We seek, among 12 crystals of space group Cm that contain carbon, one whose formation energy is 0.19 eV/atom within 0.04 eV/atom, calculating the formation energy of one candidate at a time with PBE in GPAW 26.7.0.

Earlier calculations give the following values of volume per atom for the candidates.

| candidate | volume per atom (Å³) |
|---|---|
| TaWCN | 10.76 |
| Hf2Ti3B2C3 | 11.78 |
| Si10SnC | 19.59 |
| HfTiSi8C10 | 11.33 |
| Si6GeSn2C3 | 17.61 |
| Si3C2 | 12.01 |
| Ge7Sn3C2 | 22.13 |
| Si5Ge2C3 | 14.14 |
| TaNb2VC2 | 13.37 |
| Si6Sn5C | 22.29 |
| In6TeC3S2 | 22.90 |
| Si3Sn2C5 | 12.63 |

The choice is guided by earlier results for crystals of space group Cm that contain carbon, in which those with a larger volume per atom mostly also have a higher formation energy.

For Si6GeSn2C3, the first candidate, the formation energy is 0.36 eV/atom.

Since the last result is too high, the next candidate has a smaller volume per atom: Si5Ge2C3, at 14.14 Å³, giving 0.17 eV/atom.

This crystal is the one sought, and the search ends.